### Screening crystals that contain indium for a crystal with a given effective hole mass

This section identifies a crystal among 10 crystals that contain indium whose effective hole mass equals 0.20 mₑ within 0.03 mₑ. Each candidate is calculated in turn with PBE+D3(BJ) in CP2K 2026.2. Earlier calculations provide the band gap of each candidate, listed in the following table.

| candidate | structure | band gap (eV) |
|---|---|---|
| GaInSeS | P3m1 | 0.54 |
| In6Se5S | Cm | 0.36 |
| Ga5InTe6 | Cm | 0.68 |
| Al3In2As4P | Cm | 0.97 |
| AlInBAs3 | Cm | 0.36 |
| InB5Sb3N3 | C2 | 0.48 |
| InGaZnO4 | R3m | 1.08 |
| AlGa2InO6 | R3 | 2.42 |
| InP | R-3m | 0.55 |
| In2S3 | Cc | 1.45 |

In earlier results for crystals that contain indium, crystals with a larger band gap mostly show a larger effective hole mass. The search relies on this trend.

The first candidate is In2S3, whose effective hole mass comes out at 0.53 mₑ.

The result lies above the target, which points to InGaZnO4 with its smaller band gap of 1.08 eV. It yields 0.97 mₑ.

The rule of thumb fails for InGaZnO4, whose result lies further from the target. The band gap alone thus does not determine the result, and we continue. A smaller band gap should lower the result, so we calculate In6Se5S, with 0.36 eV, and find 0.12 mₑ.

A straight line through the last two results puts the target at a band gap of about 0.43 eV. Of the remaining candidates, InB5Sb3N3 comes closest (0.48 eV) and gives 0.22 mₑ.

The value matches the target of 0.20 mₑ within the tolerance, so this crystal ends the search after four runs.